To determine the biaxial strain in its plane that gives CuTe (single layer) a mean nearest-neighbour distance of 2.600 Å (within 0.001 Å), I performed calculations with PET-OMAD-S in UPET 0.3.1. The available data are limited to the settings 0, +0.5, +1 and +1.5 %.

A first calculation at 0 % yields 2.590 Å. The search has so far produced a value that is too low. As stretching a crystal usually moves its atoms apart, the setting to try next is +0.5 %. Its result is 2.597 Å. The last step went in the right direction but not far enough, so I moved further, to +1.5 %. This gives 2.603 Å. Drawing a straight line through the two most recent points, I expect the target at about +1.00 %. The nearest setting I can use is +1 %, giving 2.600 Å. With this result inside the tolerance, no further runs are needed. The search took four runs.